Our target is an electron affinity of 3.55 eV, with a tolerance of 0.04 eV. The candidates are 14 films with (11-20) faces that contain sulfur. We compute their electron affinities one by one with LDA in VASP. The table lists the mean nearest-neighbour distance of each candidate. These values come from earlier calculations.

```
candidate           crystal structure    film  mean nearest-neighbour distance (Å)
CdHgTeS(11-20)                   P3m1   6.5 Å                                 2.53
ZnS(11-20)                        R3m   3.7 Å                                 2.22
MgHgS2(11-20)                     R3m   4.1 Å                                 2.36
VTl2CS(11-20)                   P-6m2   3.4 Å                                 2.27
Zr2HfS6(11-20)                  P-3m1   7.0 Å                                 2.45
MgSnSeS(11-20)                    R3m   3.9 Å                                 2.48
Zn4SeS3(11-20)                   P3m1   3.8 Å                                 2.23
Cd2TeS(11-20)                    P3m1   8.6 Å                                 2.53
Mg2SeS(11-20)                     R3m  10.1 Å                                 2.41
PbS(11-20)                  NiAs type  12.2 Å                                 2.78
Mg4Se3S(11-20)                    R3m  10.3 Å                                 2.46
Pb2SeS(11-20)                     R3m   6.3 Å                                 2.68
MgZn4S5(11-20)                    R3m   5.7 Å                                 2.26
Zn3Cd2Se2S3(11-20)                R3m   3.9 Å                                 2.32
```

Earlier results for films with (11-20) faces that contain sulfur show a trend. Those with a larger mean nearest-neighbour distance mostly have a larger electron affinity. We use this to guide the choice.

The first candidate is CdHgTeS(11-20). Its electron affinity comes out as 4.43 eV. This is too high. So we choose a crystal with a smaller mean nearest-neighbour distance: Zn4SeS3(11-20), with 2.23 Å. It gives 3.37 eV. A linear estimate from the last two results suggests a mean nearest-neighbour distance of about 2.28 Å. Among those left, VTl2CS(11-20) is nearest, at 2.27 Å. Its result is 3.57 eV. That is close enough to 3.55 eV. This crystal is our answer.